We have 11 crystals of three elements to choose from. We want one with a minimum direct gap of 1.2 eV, give or take 0.1 eV. Each candidate is calculated in turn with HSE06+D3(BJ) in the unnamed code. The structures used here come from an earlier relaxation with PBEsol. For each candidate we already know the mean atomic mass. The table lists it.

```
candidate  structure  mean atomic mass (u)
Lu2SeO2        P-3m1                    92
Na3AgO2         R-3m                    35
TiSnO4          Cmmm                    38
ReTeS          F-43m                   115
ZrSnO4          Cmmm                    46
LiTaO3          R-3c                    47
Zn6SeS5        P-4m2                    53
ZrSiO4         F-43m                    31
Al3InN4         C2/m                    31
TiSiO4         F-43m                    23
HfSiO4         F-43m                    45
```

To choose, we use what earlier results show for crystals of three elements. Those with a higher mean atomic mass mostly have a smaller minimum direct gap.

First up is ZrSnO4, with a minimum direct gap of 3.9 eV. That is too high. So next we pick a crystal with a higher mean atomic mass: Lu2SeO2, at 92 u. It gives 3.2 eV. This is too high, so we go to a crystal with a higher mean atomic mass. That is ReTeS, with 115 u. Its result is 1.2 eV. That is close enough to 1.2 eV. This crystal is the one we wanted.